Among 12 crystals that contain sulfur, one with a minimum direct gap of 2.8 eV, within 0.1 eV, is sought. Calculations use TPSS in VASP, one candidate per run. The mean atomic mass of each candidate is already known and is listed below.

```
candidate,structure,mean atomic mass (u)
ZnS,wurtzite,48.72
KYS2,R-3m,48.03
In2TeS2,I4_1md,84.27
TaCu3S4,P-43m,62.48
AlPS4,I-4,31.03
Zn3Cd4S7,Imm2,62.16
MgS,P6_3mc,28.18
TeSO6,R-3,31.96
Pb3SeS2,I4/mmm,127.45
Cd3TeSeS,P3m1,95.98
Pb6SeS5,C2/m,123.54
FeS2,Pnnm,39.99
```

Earlier results for crystals that contain sulfur show that a higher mean atomic mass mostly goes with a smaller minimum direct gap. This guides the choice among crystals that contain sulfur.

1. Pb3SeS2 is calculated first. Its minimum direct gap is 0.4 eV.
2. The result is below the target, so the next candidate has a lower mean atomic mass: ZnS, at 48.72 u. It gives 2.3 eV.
3. The last value is too low. Moving to a lower mean atomic mass, the next candidate is TeSO6, with 31.96 u. It gives 1.5 eV.
4. Against the rule of thumb, TeSO6 moved the result away from the target. The mean atomic mass does not determine the outcome alone. The search goes on. To raise the value, a crystal with a lower mean atomic mass is taken: MgS, at 28.18 u. Its result is 3.6 eV.
5. Since the value exceeds the target, AlPS4 is chosen next for its higher mean atomic mass of 31.03 u. Result: 2.8 eV.

This crystal satisfies the requirement, so no further candidates are checked. Total: five runs.